Sought is a crystal among 13 crystals of space group I-42m whose formation energy lies within 0.10 eV/atom of -2.31 eV/atom. Calculations use r2SCAN in GPAW, one candidate after another. Given data: the volume per atom of every candidate, taken from earlier calculations.

```
candidate   volume per atom (Å³)
Cu2HgPbS4                  22.32
Mo3P                       14.49
Li2AgPSe4                  23.38
Ti2InAgO6                  11.09
LaYAl2O6                   10.56
AlGaIn2Te4                 30.89
MgZn3O4                    11.78
KScNb2O6                   12.05
Cu2HgI4                    33.81
ZnCu2GeSe4                 21.81
KLaNb2O6                   12.94
InCd2AgSe4                 28.40
Ag2HgSiTe4                 31.53
```

Guide for the choice: in earlier results for crystals of space group I-42m, the formation energy is mostly higher where the volume per atom is larger. For MgZn3O4, the first candidate, the calculation gives -1.93 eV/atom. Since the value is too high, the search moves to a smaller volume per atom. The choice is LaYAl2O6 (10.56 Å³), which gives -3.57 eV/atom. To bring the value up, Ti2InAgO6 is taken next, since its volume per atom is larger (11.09 Å³). The result is -2.32 eV/atom. This is the crystal that was looked for, so the search ends here.